Among 15 crystals of space group C2/m, I searched for one whose longitudinal speed of sound is 6.33 km/s to within 0.10 km/s. Each candidate was calculated separately with SevenNet-0 in SevenNet.

The candidates and their known mean atomic mass are as follows.

\begin{tabular}{lr}
\hline
candidate & mean atomic mass (u) \\
\hline
SrCa4O5 & 32.8 \\
Sc2AlCu3O6 & 33.6 \\
In3Ag5O4 & 79.0 \\
Zr5C2N3 & 52.2 \\
Mg4SiSnO8 & 26.6 \\
Co2PdPt & 104.8 \\
GeO2 & 34.9 \\
Ca2HfRuO6 & 45.6 \\
Ni2Pt3Ru & 133.9 \\
Ti6AlN7 & 29.4 \\
Na3TiCo2O6 & 27.6 \\
ZrHfSi4 & 63.7 \\
ScInSi2O7 & 29.8 \\
HfZn3AlGa2 & 77.3 \\
ZrNbSi4 & 49.4 \\
\hline
\end{tabular}

To choose among the candidates, I rely on earlier results for crystals of space group C2/m, which show that those with a higher mean atomic mass mostly have a lower longitudinal speed of sound.

My first calculation was for In3Ag5O4. It gave 2.93 km/s.

To bring the value up, I picked Mg4SiSnO8, with a lower mean atomic mass (26.6 u), and got 7.64 km/s.

From a straight line through the last two results, the target lies at a mean atomic mass of about 41.2 u. The run for Ca2HfRuO6, the nearest remaining candidate at 45.6 u, gave 6.32 km/s.

With this result inside the tolerance, I have found the crystal, after three runs.